Which of the crystals that contain boron has the wanted minimum direct gap

This search looks among 10 crystals that contain boron for a minimum direct gap of 3.192 eV, within 0.100 eV, calculating one candidate at a time with PBE in VASP 6.6.1.

Earlier calculations give the formation energy for each candidate, as listed below.

```
candidate    structure  formation energy (eV/atom)
GaBAs2             R3m                      0.0420
BP                R-3m                     −0.3251
Sc2Ga3BN6           Cm                     −0.7512
B4P3N             Pmm2                     −0.3293
BPC2            P222_1                      0.1845
AgBS2            I-42d                     −0.2337
In2B2SbAs2P         C2                      0.0706
Al3Ga2BN6           Cm                     −0.8897
ScGa3B4O12         R32                     −2.3076
ScAl2BAs4         P3m1                     −0.2432
```

The choice is guided by earlier results for crystals that contain boron: those with a higher formation energy mostly have a smaller minimum direct gap.

Starting with GaBAs2, the minimum direct gap comes out as 0.192 eV. Since the result is too low, ScGa3B4O12 is chosen for its lower formation energy (−2.3076 eV/atom). It gives 3.647 eV. Too high. Next comes Sc2Ga3BN6, whose formation energy is higher at −0.7512 eV/atom, and it gives 2.129 eV. Al3Ga2BN6 follows, as its formation energy of −0.8897 eV/atom is lower and the last result was too low. The result is 3.256 eV. That value lies within the tolerance, and the search among crystals ends here after four runs.